### Screening crystals that contain indium for a chosen value of minimum direct gap

We search 9 crystals that contain indium for a minimum direct gap of 1.736 eV, within 0.070 eV, calculating one candidate at a time with PW91 in VASP 6.6.1. All structures had been relaxed with PBEsol before the properties were calculated with a different method.

For each candidate, the mean atomic mass is known in advance, as the following table shows.

```
candidate,mean atomic mass (u)
Zn2InCuS4 (I-42m),54.67
AlInO3 (R3c),37.96
In2Au2S3O3 (C2),76.78
Rb2LiInCl6 (P4/mmm),50.54
ScAl4InN6 (Cm),29.31
AlGaIn4N6 (P3m1),53.34
LiInTl2Cl6 (P4/mmm),74.32
K2LiInCl6 (P4/mmm),41.27
Sc4GaInN6 (Pm),37.37
```

Among crystals that contain indium, a higher mean atomic mass has mostly gone together with a smaller minimum direct gap in earlier results. This trend, which we apply only within crystals that contain indium, guides our choice.

1. The search starts with Rb2LiInCl6, for which the result is 1.481 eV.
2. Since the result is below the target, we turn to a crystal with a lower mean atomic mass, namely AlInO3 (37.96 u). It gives 2.541 eV.
3. Since the result is above the target, we turn to a crystal with a higher mean atomic mass, namely K2LiInCl6 (41.27 u). It gives 1.717 eV.

This is the crystal we were looking for, so the search ends here after three runs.